The target was a volume per atom of 13.55 Å³, within 0.04 Å³, for NiPd3Pt2Ge3 (Pm), to be reached by choosing the share of Ge replaced by Si. The calculations were done with PBEsol in VASP. The calculations could be set up only at the following settings: 0, 33.3, 66.7 and 100 %.

A first run was made at 0 %, giving 14.40 Å³. Because the first run had already used an extreme setting and its value was too high, the search could only move in one direction. The next run used 33.3 %, which gave 14.15 Å³. The step had been in the right direction but too short. A run at 66.7 %, further along, gave 13.83 Å³. A linear estimate from the last two runs put the target at about 96 %, so the next run was at 100 %, the closest setting available. It gave 13.55 Å³. That value was close enough to 13.55 Å³, and the search stopped there, having taken four runs.